## Selecting a candidate by band gap from crystals of three elements

Target: a band gap of 4.49 eV, within 0.10 eV, among 9 crystals of three elements. Each candidate is calculated in turn with HSE06@PBE in GPAW. Prior to the calculations, each structure was relaxed with r2SCAN+rVV10. Listed below is the mean atomic mass of each candidate, known in advance.

| candidate | structure | mean atomic mass (u) |
|---|---|---|
| Re2Se4Cl5 | P1 | 78.69 |
| MgH2O2 | P-3m1 | 11.66 |
| AlB2N3 | C2/m | 15.10 |
| WTeSe | Pm | 130.14 |
| InB2N3 | Cmcm | 29.74 |
| HgPbS2 | P3m1 | 117.98 |
| SnSeS | P6_3mc | 76.58 |
| Al6AsN5 | R32 | 25.57 |
| WMoO6 | Pm | 46.97 |

Guided by earlier results for crystals of three elements, where a higher mean atomic mass mostly came with a smaller band gap, the search picks candidates accordingly. Run 1: InB2N3, with 2.04 eV. With the result too low, the search moves to MgH2O2, whose mean atomic mass is 11.66 u, a lower value. It yields 6.40 eV. From the last two results, a linear estimate calls for a mean atomic mass of roughly 19.58 u. Next is AlB2N3, with 15.10 u, returning 4.44 eV. That matches the target of 4.49 eV, and the search ends after three runs.